**The elastic constant C12 across crystals that contain tin and how to hit a target**

Using SIESTA with RPBE, we calculate the elastic constant C12 of 8 crystals that contain tin one at a time until one comes within 2.00 GPa of 46.71 GPa. Earlier calculations give the mean nearest-neighbour distance of each candidate, as listed below.

| candidate | structure | mean nearest-neighbour distance (Å) |
|---|---|---|
| ZrGe2Sn | P-4m2 | 2.7211 |
| SnC | zinc blende | 2.2321 |
| ZrSnO3 | cubic perovskite | 2.2741 |
| NbGe2Sn | P-4m2 | 2.6310 |
| Ge2SnPb | P-4m2 | 2.7760 |
| MgSnAs2 | R3m | 2.6577 |
| GeSn | zinc blende | 2.7381 |
| SiGe2Sn | P-4m2 | 2.5581 |

For crystals that contain tin, a larger mean nearest-neighbour distance has mostly gone along with a lower elastic constant C12 in earlier results. That trend guides which candidate to try. The search opens with ZrGe2Sn, and its elastic constant C12 is 35.35 GPa. The last result is too low, which points to a crystal with a smaller mean nearest-neighbour distance. For NbGe2Sn, with 2.6310 Å, we get 47.33 GPa. That settles it: this is the crystal the search set out to find.